The aim is to find the pressure that brings the band gap of Al2O3 (R-3c) to 9.16 eV within 0.02 eV. We calculate this with G0W0@PBEsol in VASP. We use crystal structures that were previously relaxed with PBEsol. We compute this quantity only at 0, 1.5, 3 and 6 GPa.

At 0 GPa, the calculation yields 8.84 eV. The search starts at one end of the range, where the value turns out too low. The remaining settings all lie on one side, and the run with 1.5 GPa returns 8.92 eV.

Drawing a straight line through the two latest results places the target at about 6.0 GPa. At the nearest setting, 6 GPa, we find 9.17 eV. This result lies within the tolerance, and the search ends.